## Finding the strain along [010] under uniaxial stress that gives Al2O3 (C2/m) a chosen minimum direct gap

Let's find the strain along [010] under uniaxial stress at which the minimum direct gap of Al2O3 (C2/m) hits 4.62 eV, within 0.02 eV. We use ABINIT 10.8.3 with PBE for each run. Keep in mind that runs are possible only at 0, +1.5, +3 and +4.5 %, and at no other setting.

At 0 %, our first calculation comes out at 4.72 eV. Since the first run sat at one end of the range and its value was already too high, there is only one direction left to go. So we move to +3 %, which gives 4.51 eV.

Putting a straight line through the last two results puts the target at roughly +1.4 %. The closest setting is +1.5 %, and there we get 4.62 eV. This result is close enough to the target of 4.62 eV, which ends the search.